**Screening crystals of space group R3m for a given effective electron mass**

This section searches 11 crystals of space group R3m for an effective electron mass of 0.268 mₑ, with a tolerance of 0.010 mₑ. The effective electron mass of each candidate is computed in turn with VASP at the r2SCAN level. Structural relaxation had been carried out beforehand with PBEsol. For each candidate, the minimum direct gap is already known from earlier calculations and is shown in the table.

| candidate | minimum direct gap (eV) |
|---|---|
| MgZn4O5 | 1.4 |
| AlInCdO4 | 1.6 |
| Al4GaSb5 | 1.0 |
| Zn2Al2CdO6 | 1.0 |
| LiSbSeO | 2.2 |
| Y2ScInN4 | 1.9 |
| ZnAlGaO4 | 2.5 |
| TiSiC2 | 1.7 |
| Al4GaP5 | 2.6 |
| AlIn6As3P4 | 0.7 |
| Y2Sc2InN5 | 1.6 |

Earlier results for crystals of space group R3m show that those with a larger minimum direct gap mostly have a larger effective electron mass. This was used to guide the choice.

The search begins with Y2ScInN4, which gives 0.400 mₑ. The result is too high, so a crystal with a smaller minimum direct gap is chosen next: MgZn4O5, with 1.4 eV. It gives 0.225 mₑ. The value is below the target, and AlInCdO4, with a larger minimum direct gap of 1.6 eV, is tried next. It gives 0.262 mₑ. With this result the search is complete: this crystal is the one required.